### MgO (P6_3/mmc): adjusting strain along [0001] under uniaxial stress to obtain a required band gap

For MgO (P6_3/mmc), the question is which strain along [0001] under uniaxial stress yields a band gap of 3.19 eV, within 0.01 eV. The answer is sought through PBE calculations performed with VASP 6.6.1. Results can be obtained at 0, +0.75, +1.5 and +2.25 %. Intermediate or additional settings are not available.

The first run, at 0 %, gives 3.28 eV.
An extreme setting was used for the first run, and the resulting value exceeded the target. The remaining settings all lie on one side of it. Of these, +0.75 % came next and gave 3.25 eV.
A linear estimate from the last two results places the target near +2.25 %. At +2.25 %, the closest setting available, the value is 3.19 eV.
This lies within the tolerance, and the search ends here.